Task: among 13 crystals that contain ruthenium, find one with a density of 4.758 g/cm³, within 0.400 g/cm³. Method: PET-OMat-S. Program: UPET. One candidate per run.

For every candidate, the mean atomic mass is known in advance. It is listed below.

| candidate | structure | mean atomic mass (u) |
|---|---|---|
| Ru2W | I4/mmm | 128.66 |
| Nb2Ru3N5 | R-3m | 55.91 |
| Tl3Ru | P4_2/mnm | 178.55 |
| Al3Ni2Ru | P4/mmm | 49.90 |
| K2RuMoO6 | P4/mmm | 37.12 |
| RuW | R-3m | 142.45 |
| IrRu | R-3m | 146.64 |
| TiRu2CN2 | I4/mmm | 48.34 |
| Zr3Ru2WSi3 | Amm2 | 82.66 |
| RuAs2 | Pnnm | 83.64 |
| CuRu3 | Pmm2 | 91.69 |
| HfCrRuN3 | I4mm | 62.26 |
| Al3Ru | P-6m2 | 45.50 |

Guide for the search: in earlier results for crystals that contain ruthenium, the density is mostly higher where the mean atomic mass is higher. Start with IrRu. The run gives 17.207 g/cm³. The last result is too high, so the search moves to a lower mean atomic mass. K2RuMoO6 (37.12 u) gives 5.034 g/cm³. This crystal is the one sought. The search ends.